The question is at which isotropic strain the minimum direct gap of Mg2Ge (antifluorite) reaches 2.59 eV, within 0.05 eV. I answered it with r2SCAN calculations in the unnamed code. Calculations can only be done at -5.76, -3.12, -1.25, -0.76 and 0 %.

A first calculation at 0 % returns 1.67 eV. The first result, taken at the outermost setting, was under the target. The search can only move one way from there, so -0.76 % followed, giving 1.81 eV. The straight line through the two most recent points crosses the target at about -4.99 %. Running at -5.76 %, the nearest option, gives 2.60 eV. This is close enough to 2.59 eV, and the search ends after three runs.